Among 12 films with (110) faces that contain oxygen, the aim was to find one whose minimum direct gap is 2.17 eV, give or take 0.10 eV. Each candidate was calculated in turn with PBE, using VASP 6.6.1.

The candidates' mean nearest-neighbour distances, from calculations done earlier, are set out in this table:

| candidate | crystal structure | film | mean nearest-neighbour distance (Å) |
|---|---|---|---|
| Y2Si2O7(110) | – | 11 Å, O at the surface | 1.749 |
| In2Ge2O7(110) | C2/m | 5.3 Å | 1.844 |
| TaAlO4(110) | I4_1md | 4.6 Å | 1.848 |
| Mg5Zn2O7(110) | – | 10 Å, Zn at the surface | 2.084 |
| Hf2Sn3O10(110) | – | 7 Å, Hf at the surface | 1.996 |
| MgZn2O3(110) | – | 10 Å, Mg at the surface | 1.946 |
| LaNO4(110) | I4_1/amd | 5.0 Å | 1.564 |
| MgCdO2(110) | P4/mmm | 4.6 Å | 2.163 |
| CaO(110) | rock salt | 3.4 Å | 2.166 |
| BaO(110) | rock salt | 9.9 Å | 2.646 |
| Y2Si2SeO6(110) | – | 11 Å, Se at the surface | 1.787 |
| HfTiO4(110) | I4_1/amd | 4.8 Å | 1.890 |

Within films with (110) faces that contain oxygen, earlier results point to a smaller minimum direct gap for those with a larger mean nearest-neighbour distance in most cases, so I used that as a guide. I started with Y2Si2SeO6(110), which came out at 4.13 eV. Since the result is above the target, I picked CaO(110), whose mean nearest-neighbour distance is larger, at 2.166 Å. It came out at 2.30 eV. With the result too high, I turned to BaO(110), which has a larger mean nearest-neighbour distance (2.646 Å), and obtained 1.35 eV. I've come to the end of the search without finding a match. Going by the results so far and the rule we've been searching by, the crystal we want should have a mean nearest-neighbour distance between 2.166 Å and 2.646 Å, but none of the candidates I haven't yet tried falls in that range. Over three runs in all, the nearest I got was CaO(110), at 2.30 eV.